The goal is a volume per atom of 11.9 Å³, within 0.3 Å³. The candidates are 11 crystals that contain hafnium. We compute them one by one using PBEsol in SIESTA.

One thing is known in advance: the mean atomic mass. This table gives it for each candidate.

```
candidate	structure	mean atomic mass (u)
Hf2Nb4C5	C2	71.70
HfTiO4	R-3m	48.39
HfSi3C4	P3m1	38.85
HfAgS2	R3m	87.62
HfTiCN	R3m	63.09
ZrHf2SnO8	C2/m	57.91
ZrHfV2O8	C222	41.63
Hf3NbC4	Pm-3m	84.55
HfTiW2Si4	Pmm2	88.30
ZrHfIn2	Pmc2_1	124.84
Hf3Pt	Pm-3n	182.64
```

Among crystals that contain hafnium, earlier results link the two properties. A higher mean atomic mass mostly comes with a larger volume per atom. That guides the next choice.

The first candidate is ZrHfIn2. Its volume per atom comes out at 22.4 Å³.

The result is too high, so the next mean atomic mass should be lower. HfSi3C4 has 38.85 u. It gives 11.7 Å³.

This is close enough to 11.9 Å³. So this crystal is the one we wanted.